**InSe (P-6m2): strain along [11-20] under uniaxial stress required for a given minimum direct gap**

The aim was to find the strain along [11-20] under uniaxial stress at which the minimum direct gap of InSe (P-6m2) reached 1.17 eV, within 0.01 eV. This was determined by calculations with HSE12s in VASP. The crystal structures had been relaxed beforehand with HSE06+D3. The available settings were limited to 0, +1.2, +2.4 and +3.6 %, and no runs were made at other values.

Starting at +2.4 %, the calculation returned 1.08 eV. The result was too low, and by itself it could not show the direction to take. A run at 0 % followed and gave 1.27 eV. The straight line through the two most recent results crossed the target near +1.3 %. At +1.2 %, the nearest available setting, the result was 1.17 eV. The target of 1.17 eV was thereby met within the tolerance, and the search ended after three runs.

The runs described above are listed below in the order in which they were made.

| strain (%) | minimum direct gap (eV) |
|---|---|
| 2.4 | 1.08 |
| 0 | 1.27 |
| 1.2 | 1.17 |